## Tuning the mean nearest-neighbour distance of SnSb2Te4 (single layer) by biaxial strain in its plane

The biaxial strain in its plane is sought at which the mean nearest-neighbour distance of SnSb2Te4 (single layer) comes to 3.116 Å, to within 0.002 Å. Runs use PBE with the unnamed code. The entries for this crystal cover -1.5, 0, +1.5 and +3 % and no other settings.

The search begins at -1.5 % with a result of 3.066 Å.

The current result is too low, and stretching a crystal usually moves its atoms apart. The search therefore moves to +1.5 %. This gives 3.098 Å.

A straight line through the last two runs reaches the target at about +3.2 %. The nearest available setting, +3 %, gives 3.115 Å.

The result lies within the tolerance, and the search stops here.